Here is how I looked for the biaxial strain in the (001) plane that brings the minimum direct gap of SiO2 (rutile) to 7.429 eV, within 0.030 eV. All runs used HSE06@PBE in GPAW 26.7.0. The crystal structures were relaxed with PBE before these calculations. Runs are possible at -1.5, 0, +1.5 and +3 % and at no setting in between.

The first run, at 0 %, gave 7.158 eV.

The value was below the target, so I added a run at -1.5 % to see the direction. That gave 7.419 eV.

The target is met at -1.5 %, with 7.419 eV, and the search took two runs.